### Finding the share of Ga replaced by In that gives AlGaAsP (R3m) the wanted mean nearest-neighbour distance

I want to know at which share of Ga replaced by In the mean nearest-neighbour distance of AlGaAsP (R3m) comes to 2.399 Å, within 0.002 Å. To find out, I run PBEsol calculations in the unnamed plane-wave code. I can only run the calculation at the following settings: 0, 33.3, 66.7 and 100 %.

At 0 % the calculation gives 2.387 Å.

My first run used a setting at the end of the range, and its value came out too low. Only settings on one side remain, so I try 66.7 % next, which gives 2.414 Å.

Fitting a straight line through the two latest runs, I estimate 30 %. At 33.3 %, the closest setting available, the value is 2.399 Å.

This result lies within the tolerance of the target value, so no further run is needed.